Finding the biaxial strain in the (001) plane that gives In2Cu2SeS3 (C2) a target mean nearest-neighbour distance

I searched for the biaxial strain in the (001) plane at which the mean nearest-neighbour distance of In2Cu2SeS3 (C2) comes to 2.336 Å, with a tolerance of 0.001 Å, running PBEsol in VASP 6.6.1. The only settings I can do runs at are -1.5, -1, -0.5 and 0 %.

I started at 0 % and got 2.347 Å. At this point the value is too high. Since stretching a crystal usually moves its atoms apart, I moved to -1 %, which gave 2.340 Å. From a linear estimate on the last two runs, the target should be at about -1.57 %. I went with -1.5 %, the nearest option, and it gives 2.336 Å. That is within the tolerance, so I stopped there.

The table below lists all of these runs in the order I ran them.

```
strain (%)  mean nearest-neighbour distance (Å)
0                                         2.347
-1                                        2.340
-1.5                                      2.336
```